The mean nearest-neighbour distance of CdPbO2 (single layer) and the biaxial strain in its plane needed to reach a given value

Using PBEsol in VASP, we search for the biaxial strain in its plane at which the mean nearest-neighbour distance of CdPbO2 (single layer) equals 2.2126 Å to within 0.0020 Å. Here the choice is limited: a run can be performed at -2, -1, 0, +1 and +2 %, and at no other setting.

Starting at 0 %, we obtain 2.2296 Å. We know that stretching a crystal usually moves its atoms apart. With the current value too high, this points us toward −1 %, and the run there gives 2.2204 Å.

If we draw a straight line through the last two results, it meets the target at roughly −1.8 %. We therefore run at −2 %, the closest setting available, and obtain 2.2120 Å. This meets the target of 2.2126 Å within the tolerance, which brings the search to an end.